The task is to find the strain along [11-20] under uniaxial stress that gives MgZnO2 (P3m1) a transverse strain of 0.6 %, to within 0.1 %. The transverse strain is calculated with PBEsol in GPAW 26.7.0. Runs are possible at -3, -1.5, +1.5 and +3 % and at no other setting.

We begin at +3 %. The result is -1.2 %.

The current value is too low. Since a crystal that is stretched in one direction usually shrinks across it, the setting should move accordingly. The next run uses +1.5 %. Its value is -0.6 %.

The last two runs define a straight line. It meets the target at roughly -1.5 %, so the next run is at -1.5 %. The value is 0.6 %.

This meets the target of 0.6 % within the tolerance. The search stops after three runs.

For reference, the next table records every run in this section. The rows follow the order in which the runs were made.

| strain (%) | transverse strain (%) |
|---|---|
| 3 | -1.2 |
| 1.5 | -0.6 |
| -1.5 | 0.6 |